Target for GeO2 (rutile): elastic constant C13 of 213 GPa, tolerance 2 GPa. The setting varied is biaxial strain in the (001) plane. Calculations use PBEsol in Quantum ESPRESSO. Only -3.6, -2.4, -1.2 and 0 % are open for calculation.

The starting run, at 0 %, yields 168 GPa. Run one sat at the edge of the available settings and came out too low. With one side left to search, -1.2 % is next. Result: 182 GPa.

A straight line through the last two runs reaches the target near -3.9 %. Nearest available setting -3.6 % gives 213 GPa. This result is close enough to 213 GPa, and the search ends.